A search of crystals of space group R3m for a specified maximum zone-centre phonon frequency without LO shift

Among 9 crystals of space group R3m, we look for a maximum zone-centre phonon frequency without LO shift of 347 cm⁻¹, within 20 cm⁻¹, by computing one candidate at a time with PET-OMat-S in UPET.

Earlier calculations provide the mean nearest-neighbour distance of each candidate, listed in the following table.

<table>
<tr><th>candidate</th><th>mean nearest-neighbour distance (Å)</th></tr>
<tr><td>Mn2NiPdSb2</td><td>2.58</td></tr>
<tr><td>Al4GeC2</td><td>2.16</td></tr>
<tr><td>MnCuTeSe</td><td>2.67</td></tr>
<tr><td>Ni4CuAgSn2</td><td>2.57</td></tr>
<tr><td>AlFeAs2O6</td><td>1.86</td></tr>
<tr><td>In2Au3Sb5</td><td>2.73</td></tr>
<tr><td>LiCoSeO</td><td>2.13</td></tr>
<tr><td>BaZn2Ni</td><td>2.68</td></tr>
<tr><td>Si3Ge3PbC</td><td>2.20</td></tr>
</table>

The choice of candidates follows a trend seen in earlier results for crystals of space group R3m. In these, a larger mean nearest-neighbour distance usually comes with a lower maximum zone-centre phonon frequency without LO shift.

The first candidate is Al4GeC2, whose maximum zone-centre phonon frequency without LO shift comes out at 805 cm⁻¹. A larger mean nearest-neighbour distance should lower the result, so we calculate In2Au3Sb5, with 2.73 Å, and find 152 cm⁻¹. A straight line through the last two results puts the target at a mean nearest-neighbour distance of about 2.56 Å. Of the remaining candidates, Ni4CuAgSn2 comes closest (2.57 Å) and gives 214 cm⁻¹. From a straight line through the two most recent results, the target corresponds to a mean nearest-neighbour distance of about 2.23 Å. The closest remaining crystal is Si3Ge3PbC (2.20 Å), with a result of 558 cm⁻¹. The search does not yield a crystal. By the guiding rule and the computed results, a suitable crystal has a mean nearest-neighbour distance above 2.20 Å and below 2.57 Å. None of the candidates left untried meets this condition. The nearest value among the results belongs to Ni4CuAgSn2 and amounts to 214 cm⁻¹.